**Locating the share of As replaced by P at which In2SbAs (P3m1) attains a target lattice parameter a**

The aim is to find the share of As replaced by P that brings the lattice parameter a of In2SbAs (P3m1) to 4.432 Å with a tolerance of 0.004 Å. Calculations are carried out at the PBEsol level in VASP. Runs are available exclusively at 0, 25, 50, 75 and 100 %, and no intermediate settings were examined.

The search begins at 0 %, where the value is 4.449 Å.

The starting setting lay at the end of the available range and produced a value that was too high. Only settings on one side are thus admissible, and 50 %, tested next, gives 4.409 Å.

A linear estimate from the two latest runs gives approximately 21 %. Running at the nearest available setting, 25 %, yields 4.430 Å.

Agreement with 4.432 Å is thus achieved within the tolerance, concluding the search after three runs.